**Matching a wanted mean nearest-neighbour distance among crystals that contain iridium**

Here the aim is to find, among 8 crystals that contain iridium, one with a mean nearest-neighbour distance of 2.3797 Å, within 0.0100 Å. The calculations use PET-OMat-S in UPET and cover one candidate at a time. The following table gives the mean atomic mass of every candidate. This property is known in advance.

| candidate | mean atomic mass (u) |
|---|---|
| Ag3Ir (Pnnm) | 128.96 |
| NiPd2IrSi2 (P3m1) | 86.65 |
| CoIr2Si6 (P-3m1) | 67.99 |
| Ga4CoIr3 (Im-3m) | 114.31 |
| TiIr2WO8 (Cmm2) | 62.01 |
| CoIrSi2 (P2_1) | 76.83 |
| Ir3Te5Se (Cm) | 143.74 |
| Al3NiRhIr (P4mm) | 72.46 |

Among crystals that contain iridium, the mean atomic mass and the mean nearest-neighbour distance mostly rise together. So a higher mean atomic mass points to a larger mean nearest-neighbour distance. This guides the next choice.

The first calculation is for Ga4CoIr3. Its mean nearest-neighbour distance is 2.6202 Å. The result is too high. The next candidate is CoIrSi2, with a lower mean atomic mass of 76.83 u. It gives 2.3710 Å. That matches the target. No further crystal needs to be checked.